### Matching the density of ZrHfTi2S8 (Cmm2) to a goal through the biaxial strain in the (001) plane

At what biaxial strain in the (001) plane does the density of ZrHfTi2S8 (Cmm2) come to 4.053 g/cm³, within 0.007 g/cm³? Calculations with PBE in VASP 6.6.1 answer this. The available settings are limited to -1, 0, +1 and +2 %.

Starting at 0 %, the result is 4.002 g/cm³. Our current value is too low, and stretching a crystal usually lowers its density. The search therefore moves to -1 %, which gives 4.050 g/cm³. The result is close enough to the target, so we are done after two runs.